Which pressure gives CoSn (P6/mmm) a c-axis Drude plasma energy of 7.36 eV, within 0.03 eV? Calculations with PBEsol, carried out in VASP, settle this. Runs can be carried out at 0, 5, 10 and 20 GPa, and at no other setting.

Starting at 0 GPa, the calculation returns 7.01 eV.

The first run used an extreme setting, and its value was too low. Only settings on one side therefore remain. The next run uses 10 GPa. It gives 7.36 eV.

The target is reached at 10 GPa, where the value is 7.36 eV. Altogether two runs were made.